Finding the thickness of a film with (110) faces that gives ZnS (zinc blende) a target surface energy

The goal is the thickness of a film with (110) faces that brings the surface energy of ZnS (zinc blende) to 0.551 J/m², within 0.001 J/m². We calculate with r2SCAN in the unnamed plane-wave code. For this question, the data set offers runs at 3.9, 7.7, 11.6 and 15.4 Å and nowhere else.

A first run at 7.7 Å returns 0.542 J/m². That is too low, and one run does not show which way to go, so a second run follows at 11.6 Å. It gives 0.549 J/m². The direction is right but the step is too small. A run further on, at 15.4 Å, gives 0.551 J/m². This lies within the tolerance, so the search stops.